### Finding the share of N replaced by As that gives a target volume per atom for Ga3AlN4 (Pm)

Target: volume per atom of Ga3AlN4 (Pm) equal to 19.67 Å³ within 0.60 Å³, varying share of N replaced by As. Method PET-OMAD-S, code UPET 0.3.1. Only 0, 25, 50, 75 and 100 % can be run, and nothing in between.

I began at 50 % and got 16.16 Å³. That is too low, and one run does not show which direction helps, so I ran 0 % as well: 11.15 Å³. The last two runs, joined by a straight line, reach the target at roughly 85 %. At 75 %, the nearest possible setting, the result is 19.34 Å³. That is close enough to 19.67 Å³ to be within the tolerance, so no further runs are needed.